For AlB2N3 (P6_3/mmc), the pressure is sought at which the lattice parameter a equals 2.7592 Å to within 0.0010 Å. The runs were made in SevenNet with SevenNet-l3i5+D3(BJ). For this question, results can be obtained at 0, 1.5, 3 and 6 GPa only.

A first run was made at 0 GPa, giving 2.7834 Å. The value obtained so far is too high. Since pressure usually shortens the lattice parameters, the next run is made with 3 GPa, which gives 2.7709 Å. According to a straight line through the last two points, the target lies at about 5.8 GPa. A run at the nearest setting, 6 GPa, yielded 2.7587 Å. As the target is reached within the tolerance, the search is stopped. Three runs were made in all.